For Sn2TeSe (single layer), which biaxial strain in its plane brings the effective hole mass to 0.14 mₑ, give or take 0.01 mₑ? We find out by running PBEsol in PySCF. The crystal structures had been relaxed beforehand, using HSE06. In this set of calculations, runs are possible at -1, 0, +1 and +2 % and nowhere in between.

The first run, at 0 %, gives 0.18 mₑ.

That is too high, and one run cannot tell us which way to go, so we try -1 % next. It gives 0.14 mₑ. That meets the target, so we stop after two runs.